**Strain normal to the plane of Se (P3_121) as a function of biaxial strain in the (0001) plane**

The question is this. At what biaxial strain in the (0001) plane does the strain normal to the plane of Se (P3_121) reach −1.5 %, within 0.2 %? We answer it with PBE+D3(BJ) calculations in VASP 6.6.1. We can only run the calculations at -3, -1.5, +1.5 and +3 %.

We start at +1.5 %. The result is −0.8 %.

So far the value is too high. Since a crystal that is stretched in a plane usually gets thinner across it, the search moves to +3 %. The result is −1.6 %.

The target is met, so the search finishes.